**Exercise: searching crystals that contain germanium for a wanted minimum direct gap**

We have 11 crystals that contain germanium. We look for one with a minimum direct gap of 1.476 eV, within 0.100 eV. Each candidate is calculated separately with r2SCAN, using VASP.

Earlier calculations give the formation energy of each candidate. They are listed below.

```
candidate           formation energy (eV/atom)
La2TiGeO7 (Cmc2_1)                       −3.24
KGe2BiO6 (I-42m)                         −1.62
Zr2SiGeO8 (Imm2)                         −2.92
Si3GeO8 (P312)                           −2.71
SiGeSn4N8 (Pm)                           −0.07
Zr2GeO6 (P-3m1)                          −2.83
Si7Ge3 (R3m)                              0.01
Si3GeSn2 (Imm2)                           0.13
Be2GeSnP4 (I-4)                          −0.30
KAlGeO4 (P31c)                           −2.51
Al2Ge2O7 (C2/c)                          −2.52
```

To choose, we look at earlier results for crystals that contain germanium. There, a smaller minimum direct gap mostly goes with a higher formation energy.

First we calculate Zr2GeO6. This gives 2.762 eV.

This is too high. So we pick a crystal with a higher formation energy: KGe2BiO6, with −1.62 eV/atom. It gives 1.619 eV.

The result lies above the target. So we turn to Be2GeSnP4, which has a higher formation energy of −0.30 eV/atom. Its value is 1.484 eV.

So this is the crystal we wanted. The search took three runs.